# A screen of crystals of space group C2/m for a desired maximum zone-centre phonon frequency without LO shift

The aim is to identify, among 12 crystals of space group C2/m, one with a maximum zone-centre phonon frequency without LO shift of 1301.40 cm⁻¹ within 20.00 cm⁻¹, and to this end the candidates are calculated one at a time with PBEsol in the unnamed code.

The table below lists the candidates together with their mean atomic mass, which is already known.

| candidate | mean atomic mass (u) |
|---|---|
| In2O3 | 55.53 |
| Ga2O3 | 37.49 |
| Al2O3 | 20.39 |
| Mg2B3 | 16.21 |
| Lu2ScAlO6 | 51.79 |
| Y2ScAlO6 | 34.57 |
| Hf2Ta3 | 179.97 |
| ScAlIn2O6 | 39.76 |
| ScAlGa2O6 | 30.74 |
| Ge | 72.63 |
| La2ScAlO6 | 44.58 |
| Si | 28.09 |

Previous results for crystals of space group C2/m suggest an opposing trend: where the mean atomic mass is higher, the maximum zone-centre phonon frequency without LO shift is mostly lower, and the search draws on this.

The search opens with Hf2Ta3, for which the maximum zone-centre phonon frequency without LO shift comes to 140.82 cm⁻¹. The result is too low, so a candidate with a lower mean atomic mass is needed, and Mg2B3, at 16.21 u, gives 1303.48 cm⁻¹. This crystal is therefore the one that was sought, and the search ends here.